# Locating a chosen formation energy among crystals that contain aluminium

We ask which of 11 crystals that contain aluminium has a formation energy of -1.6568 eV/atom, within 0.0900 eV/atom. We compute the formation energy for one candidate at a time with SevenNet-l3i5 in SevenNet. The table gives the volume per atom of the candidates, taken from earlier calculations.

```
candidate	structure	volume per atom (Å³)
Sc2AlN3	P-3m1	10.5
Al2Co3Ir3	P-6m2	13.0
LuAl2InO6	P4/mmm	10.0
AlInAsP	R3m	24.7
TiAl4CoNi2	Pmmm	12.8
YAl2BiO6	I-42m	10.7
AlCuO2	R3m	11.7
LiHf2AlO6	Pmm2	12.9
LaYAl2Se6	R32	23.9
Al2SbP	R-3m	19.6
AlGa7N8	F-43m	11.6
```

Among crystals that contain aluminium, those with a larger volume per atom mostly have a higher formation energy, according to earlier results. The search uses this trend.

1. Our first candidate, Al2Co3Ir3, yields -0.2973 eV/atom.
2. Since the value is above the target, we try Sc2AlN3, with a smaller volume per atom of 10.5 Å³. This gives -1.6513 eV/atom.

The search is complete after two runs, as this crystal meets the target within the tolerance.